Runs with SevenNet-0 in SevenNet 0.13.0 are used to locate the pressure at which the mean nearest-neighbour distance of In2TeS (R-3m) equals 2.952 Å, within 0.001 Å. Runs can be set up at 0, 0.5, 1 and 1.5 GPa. Intermediate settings are not possible.

Starting at 1 GPa, the result is 2.943 Å. The value is too low. Pressure usually brings the atoms closer together, so the search moves to 0.5 GPa, which gives 2.952 Å. That meets the target 2.952 Å within tolerance. Search stopped after two runs.